Which of 13 crystals of space group P3m1 has a density of 9.470 g/cm³, to within 0.200 g/cm³? The density is calculated for one candidate after another with EAM in LAMMPS 22 Jul 2025. The mean atomic mass is already known for each candidate and is listed below.

```
candidate	mean atomic mass (u)
Al3NiCuPt	66
Fe2Co5Ni3	58
Fe3Ni2Pt	80
Fe2NiAg	70
FeCoPd	74
TiCuAg2	82
AlCuPt2	120
FeCoNi	58
Co2Ni2PdPt	89
Fe2NiPd	69
FeCoPt	103
NiAg	83
CoCuPt	106
```

Among crystals of space group P3m1, a higher mean atomic mass has mostly gone with a higher density in earlier results, and the choice here follows this.

For the first candidate, Co2Ni2PdPt, the density comes out at 11.999 g/cm³. Too high. Next is Fe2NiAg, whose mean atomic mass of 70 u is lower, with a result of 8.726 g/cm³. Joining the last two results by a straight line gives a mean atomic mass of about 74 u. FeCoPd, with 74 u, is nearest among those left and yields 9.644 g/cm³. With this result the crystal that was looked for has been found.